The question here is at which biaxial strain in the (001) plane the band gap of SnSeS (P1) reaches 0.423 eV, within 0.009 eV, and we answer it with LDA calculations in CP2K 2026.2. The settings open to us are -0.5, 0, +0.5 and +1 %, and no runs are possible in between.

Starting from 0 %, the result is 0.493 eV. Since the value is too high and one point alone gives no direction, we try +1 % next, which yields 0.376 eV. A linear estimate based on the last two runs suggests about +0.60 %, so the next run is at +0.5 %, which comes out at 0.420 eV. This meets the tolerance, and the search is finished.